## Screening crystals of space group R3 for a wanted value of formation energy

I search 13 crystals of space group R3 for a formation energy of -0.3306 eV/atom, allowing 0.0800 eV/atom. One candidate at a time, I compute the formation energy with PBEsol in VASP. The mean atomic mass of each candidate is already known and listed below.

```
candidate    mean atomic mass (u)
YGaIn2O6                     48.4
TiZnCdSnO6                   44.0
SiGeSn2O6                    43.4
AlGaIn2Se6                   80.0
Ti3MoGe4                     66.3
WGe3Pb3O12                   64.0
PdPt3Te3Se5                 122.4
MnFeBi2O6                    62.5
YTiAl2O6                     28.7
Ti3Nb3SnSb                   82.8
Hg3SeS2                     124.1
Li2TaOsSe6                   85.9
InAu4Bi                     185.3
```

In earlier results for crystals of space group R3, the formation energy is mostly higher when the mean atomic mass is higher. This tells me which candidate to try. The first candidate is MnFeBi2O6. Its formation energy is -1.4008 eV/atom. The result is below the target. Next I try Hg3SeS2, whose mean atomic mass is higher (124.1 u), and obtain -0.1756 eV/atom. A linear estimate from the last two results gives a mean atomic mass of about 116.3 u. The closest remaining candidate is PdPt3Te3Se5 (122.4 u), which yields -0.2775 eV/atom. The result for PdPt3Te3Se5, -0.2775 eV/atom, reaches the target of -0.3306 eV/atom after three runs in total.